A target Young's modulus sought across crystals of three elements

Calculations with PET-OMat-S in UPET 0.3.1 are used to find, among 14 crystals of three elements, one whose Young's modulus equals 131.5 GPa within 10.0 GPa. One candidate is calculated at a time. The table below lists, for each candidate, the mean nearest-neighbour distance obtained in earlier calculations.

```
candidate	mean nearest-neighbour distance (Å)
CoIrSi2 (Pmc2_1)	2.32
WTeO6 (P4/mmm)	1.92
CoCu2Ag (P2/m)	2.63
InAuPd2 (P3m1)	2.78
CoIr3W2 (R-3m)	2.56
Al10WMo (P312)	2.76
Ni3PtGe4 (Pm)	2.40
Nb5VN3 (Cm)	2.11
Pb5TeSe4 (R-3m)	3.13
NiPdGe2 (Pmn2_1)	2.44
ZrTiSi2 (P2_1/m)	2.55
Sn6SbAs3 (R-3m)	2.96
ZrMnSi2 (Pmn2_1)	2.48
Ge4SnPb (P3m1)	2.61
```

Earlier results for crystals of three elements show that those with a larger mean nearest-neighbour distance mostly have a lower Young's modulus. This guides the choice of the next candidate. Calculated first, WTeO6 has a Young's modulus of 317.4 GPa. As the result exceeds the target, the next candidate should have a larger mean nearest-neighbour distance. NiPdGe2, with 2.44 Å, yields 116.0 GPa. The straight line through the two most recent results reaches the target at a mean nearest-neighbour distance of about 2.40 Å. Ni3PtGe4, whose mean nearest-neighbour distance of 2.40 Å is nearest, yields 126.4 GPa. This value lies within the tolerance, which identifies the crystal sought. The search stops after three runs.